### Finding the biaxial strain in the (110) plane that gives Zr2HfTiO8 (I-42m) the wanted density

Using PBE in VASP 6.6.1, we look for the biaxial strain in the (110) plane at which the density of Zr2HfTiO8 (I-42m) equals 6.690 g/cm³ to within 0.007 g/cm³. Keep in mind that calculations are available only at -1.5, -0.75, 0, +0.75 and +1.5 %, so the answer has to be one of these settings.

At 0 %, the first calculation yields 6.618 g/cm³. So far the result is too low. Recall that stretching a crystal usually lowers its density. Following that, we try -0.75 % next and obtain 6.653 g/cm³.

From the last two runs, a linear estimate gives roughly -1.54 %. The closest available choice is -1.5 %, where we find 6.693 g/cm³. The target is met within the tolerance, and the search is complete.